Using r2SCAN in VASP, we calculate the effective hole mass of one candidate at a time, looking among 12 crystals that contain boron for one that gives 0.404 mₑ within 0.040 mₑ. The geometry of each crystal comes from an earlier relaxation with PBEsol, a separate method. From earlier calculations, we already know the minimum direct gap of each candidate. They are listed here.

| candidate | structure | minimum direct gap (eV) |
|---|---|---|
| ScBAsP | R3m | 1.00 |
| Sc2Al3B3N8 | Pm | 2.57 |
| AlBAsN | R3m | 1.01 |
| AlGa2BN4 | Pm | 3.38 |
| BPS4 | I-4 | 2.70 |
| GePbB2O6 | R-3 | 4.90 |
| GaCu2BTe4 | I-4 | 1.32 |
| Al3Ga2BN6 | Cm | 3.58 |
| AlB2PN2 | I-4m2 | 1.49 |
| AlBO3 | R-3c | 6.92 |
| AlBN2 | P3m1 | 5.53 |
| B2PN | R3m | 1.54 |

Among crystals that contain boron, earlier results show that the effective hole mass is mostly larger when the minimum direct gap is larger. This guides our choice of candidate. First up is AlBAsN, for which we obtain 0.300 mₑ. Too low. The next candidate should have a larger minimum direct gap, so we take AlB2PN2, at 1.49 eV, and get 0.380 mₑ. This is within the tolerance of the target, so this crystal is the one we were looking for.